Finding the biaxial strain in the (10-10) plane that gives BaO (NiAs type) a target density

The question is at which biaxial strain in the (10-10) plane the density of BaO (NiAs type) reaches 6.27 g/cm³, within 0.01 g/cm³. I approached it with r2SCAN calculations in VASP 6.6.1. Please keep in mind that only -3, -2, -1 and 0 % can be computed. Intermediate settings are not accessible.

At -3 %, the calculation gives 6.41 g/cm³. Because stretching a crystal usually lowers its density, and the current value is too high, the appropriate next step is -2 %. The run there gives 6.34 g/cm³.

A straight line through the last two runs reaches the target at about -1.0 %. The nearest available setting is -1 %, which gave 6.27 g/cm³. With the result inside the tolerance, the search stops at this point.